At what share of Hf replaced by Zr does the band gap of Hf3Si3N8 (R3) reach 2.648 eV, to within 0.020 eV? We answer this with calculations using PBEsol in Quantum ESPRESSO. The runs are restricted to 0, 33.3, 66.7 and 100 %, and no other settings can be used.

The first calculation is made at 100 % and gives 2.419 eV.

At the extreme setting the value is too low. With no setting further out to try, the search has to continue on the opposite side, and 33.3 % is the next candidate. Its result is 2.640 eV.

This is within the tolerance, so the search stops here.